### Determination of the biaxial strain in the (001) plane at which Ta2AsP (Imm2) attains a target mean nearest-neighbour distance

It was to be determined at which biaxial strain in the (001) plane the mean nearest-neighbour distance of Ta2AsP (Imm2) comes to 2.5505 Å within 0.0010 Å. Calculations were performed with VASP at the r2SCAN level. The accessible settings are restricted to -3, -2, -1 and 0 %, and no runs are possible at any other value.

The search was started at -2 %. The result was 2.5322 Å. So far the result is too low. It is known that stretching a crystal usually moves its atoms apart. Accordingly, -1 % is chosen as the next setting, and 2.5412 Å is obtained. Drawing a straight line through the last two points yields about 0.0 % for the target. The next run was therefore performed at 0 %, giving 2.5509 Å. This lies within the tolerance, and the search is ended.

The following table lists every run in the sequence in which it was carried out.

```
strain (%)	mean nearest-neighbour distance (Å)
-2	2.5322
-1	2.5412
0	2.5509
```